At which strain along [100] under uniaxial stress does the maximum atomic spin moment of Ti3Al3Ru2 (Pmm2) come to 0.822 μB, within 0.004 μB? This is determined with r2SCAN in VASP 6.6.1. All crystal structures were relaxed beforehand with PBE. The accessible settings are limited to -1.6, -0.8, 0, +0.8 and +1.6 %.

A first run at 0 % gives 0.806 μB. Too low, but with one run the direction is unknown. A second run at +1.6 % gives 0.831 μB.

A linear estimate from the last two runs puts the target at about +1.02 %. The nearest setting available is +0.8 %, which gives 0.822 μB. This is within tolerance: +0.8 % gives 0.822 μB, found in three runs.